### Step by step: setting the volume per atom of BaSrO2 (R-3m) with the biaxial strain in the (11-20) plane

For BaSrO2 (R-3m), we want to find the biaxial strain in the (11-20) plane at which the volume per atom comes to 18.8 Å³, within 0.1 Å³. We answer this with calculations using rigid-ion Morse in LAMMPS. Before we look for an answer, keep in mind that calculations can only be run at a fixed set of settings, namely -3.6, -2.4, -1.2 and 0 %.

As a starting point we choose −1.2 %, and the calculation gives 18.5 Å³.

Let us use what we know from physics. The current value is too low, and stretching a crystal usually gives it more volume. That points us toward 0 %, and the calculation gives 18.8 Å³. Because this is within the tolerance, the search is finished after two runs.